From 12 crystals that contain aluminium, a crystal is to be identified whose transverse speed of sound is 3.340 km/s, within 0.050 km/s. The transverse speed of sound is obtained one candidate at a time from PET-OMat-S calculations in UPET. Earlier calculations provide the mean nearest-neighbour distance for every candidate, as shown below.

| candidate | mean nearest-neighbour distance (Å) |
|---|---|
| HfAl (P4/mmm) | 2.98 |
| AlAs (zinc blende) | 2.48 |
| Ti3Al3Ru2 (Pmm2) | 2.62 |
| GaAlSb2 (R3m) | 2.69 |
| Al3Ga3As5P (P3m1) | 2.46 |
| AlNiCu (P3m1) | 2.48 |
| Al5Co4Pt (P4/mmm) | 2.50 |
| TiAl3Co (P3m1) | 2.54 |
| ThAl4C4 (I4/m) | 2.07 |
| ScAl2In3N6 (P31m) | 2.00 |
| Al4SbAsP2 (R3m) | 2.44 |
| GaAlSb2 (Pmn2_1) | 2.69 |

The choice is guided by earlier results for crystals that contain aluminium: where the mean nearest-neighbour distance is larger, the transverse speed of sound mostly takes a smaller value.

The first crystal calculated is AlNiCu, with a result of 2.802 km/s.

Since the value is too low, a candidate with a smaller mean nearest-neighbour distance is chosen, namely ThAl4C4 (2.07 Å). The calculation gives 4.087 km/s.

The value is too high. Taking Al4SbAsP2 next, whose mean nearest-neighbour distance is 2.44 Å and thus larger, gives 3.351 km/s.

This lies within the tolerance, and the crystal is accordingly the one sought.